**Tuning the lattice thermal conductivity at 300 K of GeC (R-3m) by strain along [1-100] under uniaxial stress**

The question addressed here is at which strain along [1-100] under uniaxial stress the lattice thermal conductivity at 300 K of GeC (R-3m) comes to 122.28 W/(m K) within 1.00 W/(m K). Calculations with PBEsol in GPAW provide the answer. Calculations are available only at the settings 0, +1, +2 and +3 %.

The search begins at 0 %, where the result is 142.50 W/(m K).

The value from the first run, made at the end of the available range, is too high. The search accordingly moves to the settings that remain on one side, beginning with +1 %, which gives 132.27 W/(m K).

A linear estimate from the last two results places the target near +2.0 %. The closest setting available, +2 %, yields 127.34 W/(m K).

Following a straight line through the two latest results leads to about +3.0 %. The nearest setting, +3 %, produces 122.01 W/(m K).

The result therefore matches the target of 122.28 W/(m K) within the tolerance, and no further runs are needed.